The aim is to identify, from 8 crystals that contain germanium, a crystal whose effective hole mass equals 0.829 mₑ with a tolerance of 0.030 mₑ. Candidates are calculated one after another with GLLB-SC in GPAW 26.7.0. Prior to these calculations, all structures were relaxed using LDA.

The table below gives the band gap of each candidate, taken from previous calculations.

| candidate | band gap (eV) |
|---|---|
| HfPtGe (half-Heusler) | 1.5 |
| Ge5Te4S (Cm) | 0.6 |
| Si2Ge3Sn (Imm2) | 0.5 |
| Ge3TeSeS (P3m1) | 0.5 |
| ZrPtGe (half-Heusler) | 1.6 |
| SrLi2GeS4 (I-42m) | 3.7 |
| Ge2SiN4 (P2_1/m) | 4.9 |
| Zn4SiGe3N8 (P1) | 3.8 |

For crystals that contain germanium, earlier data suggest that the effective hole mass is mostly larger where the band gap is larger, which is used to direct the search.

The initial calculation, for ZrPtGe, returns an effective hole mass of 0.374 mₑ.

As this falls short of the target, a crystal with a larger band gap is chosen next: SrLi2GeS4, with 3.7 eV, which gives 0.829 mₑ.

After two runs, SrLi2GeS4 is found to give 0.829 mₑ, within tolerance of the target.